Target: a volume per atom of 20.268 Å³ ± 0.030 Å³ for FeCu2SnS4 (Fmm2), by adjusting the biaxial strain in the (001) plane. Calculations: PBE, VASP. Runs are only possible at the settings -1.5, 0, +1.5 and +3 %.

The search begins at 0 %, with a result of 20.058 Å³. So far the result is too low. It is known that stretching a crystal usually gives it more volume, so +1.5 % is the next setting to try. It gives 20.269 Å³. This meets the target of 20.268 Å³ within tolerance, and the search ends after two runs in total. By interpolation, the setting for exactly 20.268 Å³ is about +1.49 %.